## Exercise: a search through crystals that contain aluminium for a chosen elastic constant C44

Here we search for an elastic constant C44 of 18.06 GPa, within 4.00 GPa, among 9 crystals that contain aluminium. Candidates are calculated one at a time with PBEsol in VASP.

For each candidate, the formation energy is known from earlier calculations, as shown in the table.

```
candidate	structure	formation energy (eV/atom)
AlInO3	R-3c	-2.33
Al2InN3	I4/mmm	-0.67
Al3Ni2	P-3m1	-0.63
AlIn4Sb5	R3m	-0.07
LiAlSi	P4/nmm	-0.15
Y2ScAlO6	P-6m2	-3.50
AlGaSe3	R32	-0.61
AlGaIn2Se6	P-6m2	-0.46
ZrNb3Al2C2	P3m1	-0.62
```

Among crystals that contain aluminium, earlier results show the elastic constant C44 mostly falling as the formation energy rises: a higher formation energy usually means a lower elastic constant C44. This guides the search.

For ZrNb3Al2C2, our first candidate, the calculation gives 131.98 GPa.

That is too high, so the next candidate should have a higher formation energy: AlIn4Sb5, with −0.07 eV/atom. It gives 19.32 GPa.

That is close enough: AlIn4Sb5 gives 19.32 GPa. The search is finished after two runs.